The task is to find which of 13 point defects in crystals that contain tellurium has a change in volume per atom of -1.217 %, to within 0.200 %. Calculations with LDA in VASP give the change in volume per atom of one candidate at a time. The following table reports the distance to the site's neighbours of each candidate as known from earlier calculations.

| candidate | crystal structure | defect | mean distance to neighbours (Å) |
|---|---|---|---|
| Mg5Te3Se2 | R-3m | Hg-doped, cell of 30 atoms | 2.92 |
| Mg2TeS | P3m1 | 25% Br | 2.71 |
| HgZnTe2 | R3m | Sb-doped, cell of 28 atoms | 2.96 |
| PdTeSe | P3m1 | P-doped, cell of 27 atoms | 2.45 |
| Hg8Te2Se3S3 | P3m1 | Br-doped, cell of 48 atoms | 2.94 |
| MgSnTeS | R3m | Se-doped, cell of 52 atoms | 2.73 |
| ZnCd3Te2Se2 | Cmm2 | 25% As | 2.52 |
| Mo4Te2SeS5 | P3m1 | 25% Bi | 2.69 |
| Zn5TeSe4 | R3m | Bi-doped, cell of 30 atoms | 2.87 |
| Cd3TeS2 | P3m1 | P-doped, −3% biaxial strain in the (0001) plane, cell of 24 atoms | 2.45 |
| CdHg2Te3 | C222 | In-doped, cell of 24 atoms | 2.83 |
| HgCdTe2 | P3m1 | In-doped, cell of 36 atoms | 2.82 |
| GaInTeSe | R3m | 25% I, −1.5% biaxial strain in the (0001) plane | 2.81 |

The search draws on a trend among point defects in crystals that contain tellurium: in earlier results, those with a larger distance to the site's neighbours mostly show a larger change in volume per atom. We begin with Sb-doped HgZnTe2 and obtain 2.997 %. That is too high, so the next candidate has a smaller distance to the site's neighbours: Mo4Te2SeS5 with 25% Bi, at 2.69 Å. It gives 7.624 %. Against expectation, Mo4Te2SeS5 with 25% Bi lands further from the target. The distance to the site's neighbours alone does not govern the result, so we keep searching. Since the value is too high, the search moves to P-doped PdTeSe, whose distance to the site's neighbours is smaller at 2.45 Å. Its result is -1.173 %. The search therefore ends with this crystal, after three runs.